We sought the biaxial strain in its plane at which the film height of InI (single layer) reached 3.375 Å to within 0.007 Å, using PET-OMAD-S calculations in UPET 0.3.1. Only the settings -1.6, -0.8, 0, +0.8 and +1.6 % were accessible to the calculations.

The first run, at 0 %, gave 3.439 Å. The value was above the target, and the direction was not yet known, so we tried +1.6 % next. This gave 3.362 Å.

The target lay between the results at 0 % and +1.6 %, so the next run was at +0.8 %, between them. It gave 3.398 Å. Between the neighbouring settings +0.8 % and +1.6 % the result passed the target of 3.375 Å, but both values were outside the tolerance. We therefore recorded +1.6 %, whose value of 3.362 Å was closest, and noted that a straight line between the two results reached the target at about +1.31 %.